I ask at which share of In replaced by Al the lattice parameter a of InAs (zinc blende) reaches 5.92 Å, within 0.02 Å, and answer this with r2SCAN calculations in VASP 6.6.1. Only the settings 0, 25, 50, 75 and 100 % could be computed, so the answer has to be chosen from among them.

My first run, at 75 %, gives 5.78 Å. The value so far falls short of the target. To find the right direction, I make a second run at 50 % and find 5.88 Å. The last step helped but did not go far enough. A run further on, at 25 %, yields 5.99 Å. The search ended without a match. Between the adjacent settings 25 % and 50 %, the result passes through 5.92 Å, but neither run falls within the tolerance. Of the two, 50 % comes closest with 5.88 Å. Interpolating linearly, I estimate that the target corresponds to about 41 %.